# Which biaxial strain in the (001) plane gives the target density for NiSi (Pnma)

I wanted to find the biaxial strain in the (001) plane at which NiSi (Pnma) had a density of 5.774 g/cm³, to within 0.010 g/cm³, and ran PBE calculations in GPAW 26.7.0 to find it. Only the settings -2, -1, 0, +1 and +2 % were available for runs, so I could not check anything in between.

At -2 %, the first result was 5.991 g/cm³. The result so far was too high, and stretching a crystal usually lowers its density. That pointed to -1 % as the next setting, which gave 5.933 g/cm³.

From a linear estimate based on the last two runs, the target lay at about +1.7 %. I used +2 %, the nearest setting available, and got 5.768 g/cm³. The result was within the tolerance, which ended the search after three runs.